## Screening crystals of space group P-4m2 that contain palladium for a given volume per atom

Among 9 crystals of space group P-4m2 that contain palladium, which has a volume per atom of 13.32 Å³, within 0.08 Å³? To find out, we calculated the volume per atom of one candidate at a time with PBE in Quantum ESPRESSO. Before the search, the mean atomic mass of each candidate was already available. It is listed below.

\begin{tabular}{lr}
\hline
candidate & mean atomic mass (u) \\
\hline
NiPd2PtGe2 & 102 \\
NiPd2IrGe2 & 102 \\
Mn2Ni3Pd3 & 76 \\
Fe2Co3Pd3 & 76 \\
FeNi3PdPt3 & 115 \\
MnCoNi3Pd3 & 76 \\
Co2PdPtSi2 & 79 \\
NiPd2MoGe2 & 85 \\
NiPd2RuGe2 & 86 \\
\hline
\end{tabular}

In earlier results for crystals of space group P-4m2 that contain palladium, the mean atomic mass and the volume per atom mostly rise together, so that a higher mean atomic mass goes with a larger volume per atom. We use this to pick candidates.

We started with Co2PdPtSi2, which gives 13.83 Å³. Too high a value calls for a lower mean atomic mass. The next candidate is Mn2Ni3Pd3, at 76 u, and it gives 13.31 Å³. The search is complete: this is the crystal being looked for.